## Hg2SeS (P3m1): biaxial strain in the (0001) plane required for a given volume per atom

Task: find the biaxial strain in the (0001) plane at which the volume per atom of Hg2SeS (P3m1) reaches 28.416 Å³, within 0.040 Å³. Calculations use PET-OMat-S in UPET 0.3.1. No settings other than -2.25, -1.5, -0.75 and 0 % can be run.

The first run, at 0 %, gives 28.914 Å³.

Status: the value is too high. It is known that stretching a crystal usually gives it more volume. Setting -1.5 % lies on the side this indicates, and its result is 28.402 Å³.

This agrees with the target within tolerance, which ends the search.

From the runs, the setting for exactly 28.416 Å³ is estimated by interpolation at about -1.459 %.